### Matching a desired Young's modulus among crystals that contain hafnium

This search aims to find which of 12 crystals that contain hafnium reaches a Young's modulus of 395 GPa, to within 10 GPa. The calculations use PET-OMAD-S in UPET 0.3.1, one crystal after another. Each candidate's volume per atom has been calculated before, and those values are collected below.

\begin{tabular}{lrr}
\hline
candidate & structure & volume per atom (Å³) \\
\hline
ZrHfPb4 & P-1 & 24.71 \\
Zr3HfC4 & Pm-3m & 12.61 \\
Hf2TiB6 & R-3m & 9.34 \\
Zr2HfN3 & Cmcm & 11.64 \\
Hf2SiGeO8 & Pmmm & 10.67 \\
HfTi3WC5 & R3m & 10.39 \\
HfV5CN5 & P3m1 & 9.02 \\
Hf3CN & R3m & 14.08 \\
Zr2Hf2Si4SeS3 & I4mm & 16.74 \\
HfBe & CsCl type & 14.80 \\
ZrHfTi2Nb2N6 & P3m1 & 10.47 \\
ZrHfRu2Sb2 & R3m & 20.36 \\
\hline
\end{tabular}

Among crystals that contain hafnium, the volume per atom and the Young's modulus tend to move in opposite directions in earlier results, so a larger volume per atom points to a lower Young's modulus. This helps decide where to look.

The first candidate is HfBe, and its Young's modulus comes out at 191 GPa. The result falls short, which calls for a crystal with a smaller volume per atom. The choice falls on HfV5CN5, at 9.02 Å³, and the calculation gives 390 GPa. That is within the tolerance, so this crystal is the one the search was looking for, found after two runs.